# Finding the shear strain between [010] and [001] that gives Sn6C5 (C2/m) the wanted mean nearest-neighbour distance

The mean nearest-neighbour distance of Sn6C5 (C2/m) should come to 2.3637 Å, within 0.0010 Å. I searched for the shear strain between [010] and [001] that does this, using PBE+D3 in CP2K. Keep in mind that the settings are limited to 0, +2.25, +4.5 and +6.75 %.

The starting point was 0 %, which gave 2.3832 Å. The value from the first run was too high, and that run already used an extreme setting. So the search can only go one way. +4.5 % comes next and gives 2.3687 Å.

A straight line through the two latest results hits the target near +6.1 %. The nearest setting is +6.75 %, and there the result was 2.3640 Å. This lies within the tolerance of the target. The search took three runs.